# Step by step: matching a target bulk modulus among crystals that contain boron

Among 15 crystals that contain boron, we look for one whose bulk modulus comes to 58 GPa, allowing 9 GPa either way. We calculate the bulk modulus with PET-OMat-S in UPET 0.3.1, one crystal at a time.

Before we begin, it helps to look at the formation energy of each candidate. The values come from earlier calculations and are shown below.

| candidate | structure | formation energy (eV/atom) |
|---|---|---|
| Cr3GaB4 | Pmmm | -0.34 |
| Ga3InBSb5 | R3m | 0.10 |
| LaMgBN | P4/nmm | -0.71 |
| B5Sb3As2 | R3m | 0.28 |
| HfTiB2 | Pmc2_1 | -0.77 |
| AlIn2BAs4 | P3m1 | 0.01 |
| VMnB4 | Pmmm | -0.50 |
| Fe6NiPtB8 | C2 | -0.27 |
| Ga3In2BSb6 | Pmm2 | 0.03 |
| GaB2Sb2As | P3m1 | 0.33 |
| Li3Hf2Ir3B | R3m | -0.46 |
| CoNiB2 | I-4m2 | -0.29 |
| Ni2BC | Cc | 0.19 |
| AlMo2B2 | Cmmm | -0.46 |
| MnCoB | Pnma | -0.34 |

Let us use what is already known about crystals that contain boron. For these crystals, earlier results show that a higher formation energy mostly comes with a lower bulk modulus, and this helps us decide which candidate to try. We begin the search with Ga3In2BSb6. The result is 45 GPa. Too low. So the next pick has a lower formation energy. AlIn2BAs4, with 0.01 eV/atom, gives 61 GPa. Because this result is within the tolerance, this crystal is the one we were looking for.